We search 9 crystals that contain samarium for a density of states near the Fermi level of 0.8 states/eV per atom, allowing 0.2 states/eV per atom. One candidate at a time is calculated with PBEsol in FLEUR MaX-R8.1. The geometries are those obtained by relaxing each crystal with PBE. The following table gives the known mean atomic mass for every candidate.

| candidate | mean atomic mass (u) |
|---|---|
| SmY2ClO4 (P4/mmm) | 53 |
| SmGa2Pd2 (I4/mmm) | 101 |
| SmCuBiO4 (I4mm) | 70 |
| SmAl2Pd2 (I4/mmm) | 83 |
| SmZn2Pd2 (I4/mmm) | 99 |
| SmO (rock salt) | 83 |
| LiSmHg2 (Heusler) | 140 |
| LaSm (R-3m) | 145 |
| CaSm (R-3m) | 95 |

Among crystals that contain samarium, a higher mean atomic mass mostly goes with a higher density of states near the Fermi level, as earlier results show. The search uses this to pick candidates.

First comes SmZn2Pd2, whose density of states near the Fermi level is 2.2 states/eV per atom.

The result is too high. With a lower mean atomic mass of 70 u, SmCuBiO4 is next and gives 0.9 states/eV per atom.

This crystal is the one sought, and the search ends.